### Tuning the pressure of SnO (P4/nmm) by isotropic strain

This study addressed the isotropic strain required for a pressure of 3.4 GPa in SnO (P4/nmm), within 0.3 GPa. The pressure was calculated with PBEsol using the unnamed code. Only the settings -3, -2.4, -1.8, -1.2 and -0.6 % were available for the calculations.

The starting point was -0.6 %, with a result of 1.1 GPa. The result was too low, so the next setting was taken on the side indicated by the relation that compressing the lattice raises the pressure. -1.8 % was then calculated, giving 3.6 GPa. This met the target of 3.4 GPa within the tolerance, completing the search after two runs. Exactly 3.4 GPa would be reached at about -1.704 %, as estimated by interpolation between the runs.